**Adjusting the biaxial strain in the (010) plane to obtain a target volume per atom for Al2Ga2SbAs3 (Cm)**

To locate the biaxial strain in the (010) plane giving a volume per atom of 24.097 Å³ (within 0.040 Å³) for Al2Ga2SbAs3 (Cm), a series of GFN1-xTB calculations was run in tblite 0.8.0. The grid of settings comprised 0, +0.75, +1.5 and +2.25 % only.

The search began at 0 %, where the value was 23.863 Å³. The run so far had given a value that was too low. The next setting, +1.5 %, was taken on the side indicated because stretching a crystal usually gives it more volume. It yielded 24.329 Å³. The straight line through the previous two runs crossed the target at about +0.75 %. At +0.75 %, the setting nearest to this, the value was 24.091 Å³. This lay close enough to the target of 24.097 Å³, and the search stopped after three runs.